At which strain along [1-100] under uniaxial stress does the volume per atom of GeTe (R3m) come to 26.174 Å³, within 0.010 Å³? To answer this, WC calculations are run in Quantum ESPRESSO at several settings. Runs are available only at the following settings: -1, -0.5, 0, +0.5 and +1 %.

Starting at 0 %, the calculation returns 26.229 Å³.

So far the value is too high. It is known that stretching a crystal usually gives it more volume, and this points to −0.5 % as the next setting. The run there returns 26.177 Å³. With this result inside the tolerance, the workflow stops, having used two runs in total.